## The strain along [001] under uniaxial stress needed for a given density of NbVNi6 (C2/m)

Calculations with vdW-DF-C09 in SIESTA are used to find at which strain along [001] under uniaxial stress the density of NbVNi6 (C2/m) equals 9.018 g/cm³, within 0.005 g/cm³. Calculations are available only at -2, -1, 0, +1 and +2 %.

A first run at 0 % yields 9.041 g/cm³. So far the value is too high. It is known that stretching a crystal usually lowers its density, and this points to +2 % as the next setting. The calculation there gives 8.994 g/cm³. A straight line through the last two runs reaches the target at about +1.0 %. The nearest available setting is +1 %, which gives 9.019 g/cm³. This meets the target of 9.018 g/cm³ within the tolerance, which ends the search.

The runs are listed here in the order in which they were made.

```
strain (%),density (g/cm³)
0,9.041
2,8.994
1,9.019
```